Goal: among 10 crystals that contain aluminium, find one whose minimum optical phonon frequency is 94 cm⁻¹ within 8 cm⁻¹. Method: revPBE calculations in GPAW, one candidate after another. Earlier calculations give the volume per atom of each candidate, as listed below.

```json
[
  {"candidate": "VAl2 (P6/mmm)", "volume per atom (Å³)": 15.072},
  {"candidate": "AlBiSb2 (P-4m2)", "volume per atom (Å³)": 37.557},
  {"candidate": "Al3As2P (Imm2)", "volume per atom (Å³)": 23.009},
  {"candidate": "Al2AsP (P-4m2)", "volume per atom (Å³)": 22.547},
  {"candidate": "Al2Ru (I4/mmm)", "volume per atom (Å³)": 14.242},
  {"candidate": "Al2Mo (I4/mmm)", "volume per atom (Å³)": 15.663},
  {"candidate": "Al2SbAs (P3m1)", "volume per atom (Å³)": 27.217},
  {"candidate": "InAlSb2 (P-4m2)", "volume per atom (Å³)": 33.576},
  {"candidate": "GaAlN2 (P3m1)", "volume per atom (Å³)": 11.605},
  {"candidate": "GaAlP2 (P3m1)", "volume per atom (Å³)": 21.456}
]
```

Among crystals that contain aluminium, a larger volume per atom mostly goes with a lower minimum optical phonon frequency, as earlier results show. We use this to choose among the candidates.

Starting with GaAlN2, we obtain 179 cm⁻¹.

The value exceeds the target, so a crystal with a larger volume per atom comes next. For Al2AsP, with 22.547 Å³, the result is 123 cm⁻¹.

From the last two results, a straight line points to a volume per atom near 28.213 Å³. Al2SbAs is nearest among those left, with 27.217 Å³, and gives 58 cm⁻¹.

Linear estimate: a volume per atom of about 24.631 Å³. Nearest candidate left: Al3As2P, with 23.009 Å³. Result: 97 cm⁻¹.

The result lies within the tolerance around the target, which makes this crystal the answer to the search.